# Which of the crystals of space group P3m1 has the wanted mean nearest-neighbour distance

Here are 15 crystals of space group P3m1. We want one whose mean nearest-neighbour distance comes to 2.193 Å, within 0.030 Å. Candidates are calculated one after another with r2SCAN in VASP 6.6.1.

The mean atomic mass of each candidate is known in advance, as the table shows:

```
candidate,mean atomic mass (u)
Cd3Pb3SeS5,99.84
Hg3TeSe2,147.89
Cd5HgSe2S4,87.40
KYMgH6,17.60
AlIn5As2P4,72.90
InNiAu,123.49
V4CN3,32.23
Zn3Hg3Te5Se,126.24
Mg2Zn3HgS6,53.14
AlCuAg,66.13
Si2GeC,35.20
Ga5InSb4As2,91.69
ZnHg2PbTe2S2,124.13
Zn3HgS4,65.62
AlGa3In2As6,76.28
```

In earlier results for crystals of space group P3m1, those with a higher mean atomic mass mostly had a larger mean nearest-neighbour distance. This rule shapes which candidate comes next.

The search opens with Cd3Pb3SeS5. Its mean nearest-neighbour distance is 2.663 Å. This is above the target. A candidate with a lower mean atomic mass should help, and V4CN3 has one, at 32.23 u. Its result is 1.884 Å. A linear estimate from the last two results points to a mean atomic mass near 59.05 u. The closest remaining candidate is Mg2Zn3HgS6, with 53.14 u. Its result is 2.378 Å. By a linear estimate, the target sits at a mean atomic mass of about 45.31 u. The best match left is Si2GeC, whose mean atomic mass is 35.20 u. The calculation gives 2.039 Å. The search ends here without a match. Judging by the results so far and the rule that guided the search, the wanted crystal should have a mean atomic mass between 35.20 u and 53.14 u. None of the untried candidates falls in that range. The closest result came from Si2GeC, with 2.039 Å.